A search through films that contain aluminium for a given electron affinity

This search covers 10 films that contain aluminium. The goal is an electron affinity of 3.54 eV, within 0.04 eV. Candidates are calculated one at a time with PBE0@PBE in GPAW. The crystal structures were relaxed beforehand with PBE.

We start from known values. The table shows the band gap of each candidate, taken from earlier calculations.

```
candidate            crystal structure                     film  band gap (eV)
Al2GaSb3(11-20)                   P3m1                    4.4 Å            2.6
AlGaO3(100)                       C2/m                   11.8 Å            5.5
Al5GaN6(10-10)                    P31m                    9.4 Å            4.7
AlIn2As2P(010)                      Cm                    8.4 Å            2.5
AlGa4P5(100)                      Imm2                    7.8 Å            2.7
Al3PN2(110)                     Cmc2_1                   10.1 Å            3.8
AlIn2As3(100)                    I-4m2                    8.5 Å            2.2
AlB2N3(100)                      I-4m2                    5.4 Å            4.4
Al5Ga5Sb4As6(11-20)                  –  10 Å, Sb at the surface            1.6
Al3As2P(11-20)                    P3m1                    8.0 Å            2.6
```

The choice is guided by earlier results for films that contain aluminium. In those, the band gap and the electron affinity mostly move in opposite directions. A larger band gap therefore points to a smaller electron affinity.

1. We start with Al2GaSb3(11-20). The result is 3.15 eV.
2. The result is below the target. The next candidate should have a smaller band gap. We take Al5Ga5Sb4As6(11-20), whose band gap is 1.6 eV. It gives 3.71 eV.
3. The last two results give a linear estimate. The target should lie at a band gap of about 1.9 eV. Among those left, AlIn2As3(100) is closest at 2.2 eV. It yields 3.51 eV.

The tolerance is met. We have found the crystal we were looking for.